I searched for the pressure that gives Mg2Co3Cu3C2 (P-4m2) a density of 6.71 g/cm³, accepting a deviation of 0.01 g/cm³. All runs used PBEsol with VASP 6.6.1. Please keep in mind that only 0, 2.5, 5 and 7.5 GPa can be computed. Intermediate settings are not accessible.

At 0 GPa, the calculation gives 6.62 g/cm³. At this point the result is too low. It is known that pressure raises the density, so the search moves to 2.5 GPa. This gives 6.71 g/cm³. This agrees with 6.71 g/cm³ within the tolerance, so no further runs are needed.